Among 12 crystals that contain magnesium, one with a density of 4.998 g/cm³, within 0.100 g/cm³, is sought. Each candidate gets a separate PBE calculation in VASP.

The candidates and their known mean atomic masses:

```
candidate	structure	mean atomic mass (u)
MgAl4	I4/mmm	26.45
MgCu2Si2O6	R-3	27.60
MgZnTeSe	P3m1	74.06
Mg14InSb	P-6m2	36.05
MgF2	Pbcn	20.77
MgCoO2	Pmn2_1	28.81
MgCu3O4	Cm	34.87
BaMgC2O6	R-3m	28.17
Ba3Mg2Hf3Sb10	Amm2	122.98
MgCo7O8	P3m1	35.30
MgZnCd2Te3Se	Pm	97.03
MgSnSeS	R3m	63.51
```

For crystals that contain magnesium, earlier results show mean atomic mass and density mostly rising together. A higher mean atomic mass therefore points to a higher density. For MgCu2Si2O6, the first candidate, the density comes out as 3.727 g/cm³. Too low, so the search moves to a higher mean atomic mass and takes MgSnSeS (63.51 u), which yields 4.556 g/cm³. Drawing a straight line through the two latest points gives a mean atomic mass near 82.66 u, so MgZnTeSe (74.06 u) is next. It gives 4.294 g/cm³. For MgZnTeSe, the result moved away from the target. The mean atomic mass is only a rough guide, and another candidate comes next. A higher mean atomic mass should raise the result, so MgZnCd2Te3Se (97.03 u) follows and gives 4.994 g/cm³. That matches the target of 4.998 g/cm³, so this is the crystal sought. The search ends after four runs.